**Searching crystals that contain indium for a target formation energy**

Among 12 crystals that contain indium, I search for a formation energy of -0.536 eV/atom within 0.070 eV/atom, using SevenNet-l3i5 in SevenNet for one candidate after another.

The volume per atom of each candidate is known from earlier calculations and is listed below.

| candidate | volume per atom (Å³) |
|---|---|
| TaNb2In (P2/m) | 19.49 |
| In8CdPt (C222) | 26.01 |
| In3AgP2Te2 (P-4m2) | 30.52 |
| In3Sb2As (P3m1) | 34.28 |
| In2Pd3PCl (R3m) | 19.35 |
| In2GeSnO6 (R3) | 13.25 |
| InCoAu2Sb (P3m1) | 21.15 |
| GaInCdO4 (R3m) | 13.32 |
| AlInFe2Co4 (P4/nmm) | 12.48 |
| ScZn2Al2InO8 (Pm) | 11.38 |
| Zn2AlInP2S2 (R3m) | 22.08 |
| Al2In2As3P (Amm2) | 25.67 |

I chose candidates with this in mind: among crystals that contain indium, earlier results show that the formation energy is mostly higher where the volume per atom is larger. I start with In3Sb2As, whose formation energy comes out at -0.141 eV/atom. The result is too high. I move to a smaller volume per atom and try In3AgP2Te2 (30.52 Å³), which gives -0.249 eV/atom. A straight line through the last two results puts the target at a volume per atom of about 20.53 Å³. Of the remaining candidates, InCoAu2Sb comes nearest (21.15 Å³), and it gives 0.176 eV/atom. The result for InCoAu2Sb moved away from the target, against the rule of thumb, so the volume per atom is not all that counts. I continue the search. Since the value is above the target, I choose GaInCdO4, whose volume per atom is smaller at 13.32 Å³. Its result is -1.495 eV/atom. Drawing a straight line through the last two results, I expect the target at a volume per atom of about 17.81 Å³. In2Pd3PCl, with 19.35 Å³, is nearest and gives -0.491 eV/atom. This crystal meets the target of -0.536 eV/atom, which ends the search.